This part of the work searches over pressure for ZrGeO4 (I4_1/a) until its lattice parameter a matches 4.784 Å to within 0.004 Å, using PBEsol calculations in VASP. We can carry out the calculations at 0, 5, 10 and 15 GPa, and at no other settings.

At 0 GPa, the starting point, the result is 4.869 Å.

So far the result is too high. Since pressure usually shortens the lattice parameters, we moved to 5 GPa next, and that gave 4.839 Å.

Following a straight line through the last two runs, the target should be near 14.2 GPa. At 15 GPa, the nearest setting available, we get 4.787 Å.

With that inside the tolerance, we can stop. The search used three runs altogether.